The aim is the share of Hf replaced by Ti that brings the mean nearest-neighbour distance of Hf (hcp) to 3.0064 Å within 0.0100 Å. The calculations use PBEsol in Quantum ESPRESSO 7.5. Calculations are available only at 0, 25, 50, 75 and 100 %.

The calculation at 50 %, the starting point, gives 2.9364 Å.
The value is too low. One run cannot indicate the direction, so we add a second run at 100 %, which gives 2.8417 Å.
The change went the wrong way. Reversing to 0 % gives 3.0940 Å.
The linear estimate from the last two runs places the target near 35 %. We run at 25 %, the closest available setting, and obtain 3.0122 Å.
With 3.0122 Å at 25 %, the target is met after four runs.